Search over biaxial strain in the (110) plane for the mean nearest-neighbour distance of VO2 (rutile)

Goal: find the biaxial strain in the (110) plane at which the mean nearest-neighbour distance of VO2 (rutile) reaches 1.8971 Å, within 0.0009 Å. Calculations with PBEsol in the unnamed plane-wave code. Runs are possible only at -0.75, 0, +0.75 and +1.5 %.

At 0 % the result is 1.9045 Å.

As stretching a crystal usually moves its atoms apart, a value that is too high calls for a step toward -0.75 %. That run gives 1.8972 Å. At -0.75 % the result, 1.8972 Å, meets the target of 1.8971 Å.